We have 11 crystals that contain tin and want the one whose elastic constant C44 is 4 GPa, give or take 1 GPa. Each candidate is calculated separately with r2SCAN+D3(BJ) in VASP. The volume per atom of every candidate is available from previous calculations, listed below.

```
candidate	structure	volume per atom (Å³)
AlSnPS	P3m1	24.251
SnSb	rock salt	28.308
SnS2	R-3m	22.976
SnSe2	CdI2 type	26.287
SnI4	P-43m	46.633
SnCl4	P-43m	29.959
CdSnAs2	I-42d	27.926
SnBr4	P-43m	36.438
SrSnO3	cubic perovskite	13.311
SnSeS	P3m1	24.547
MgSnAs2	I-42d	27.167
```

Among crystals that contain tin, a larger volume per atom has mostly gone together with a lower elastic constant C44 in earlier results, and we can use that to pick candidates. The first candidate is CdSnAs2, and its elastic constant C44 comes out at 35 GPa. We are above the target, so I chose SnCl4, which has a larger volume per atom (29.959 Å³). The calculation gives 6 GPa. The result is above the target, so I moved to a crystal with a larger volume per atom, namely SnBr4 (36.438 Å³). That gives 5 GPa. So this crystal is the one, found after three runs.